Search over share of As replaced by Sb for a target lattice parameter c of Al7As4P3 (C2)

For Al7As4P3 (C2), the share of As replaced by Sb is sought at which the lattice parameter c equals 9.12 Å to within 0.02 Å. The runs were made in GPAW with PBE. Only the settings 0, 25, 50, 75 and 100 % are available for the runs.

A first run was made at 75 %, giving 9.23 Å. As the value is too high and the direction could not yet be judged, a second run was carried out at 25 %. A value of 9.02 Å was obtained. A straight line through the last two runs reaches the target at about 49 %. The nearest available setting, 50 %, was run next and gave 9.12 Å. The search was completed after three runs: 50 % gives 9.12 Å, which meets the target.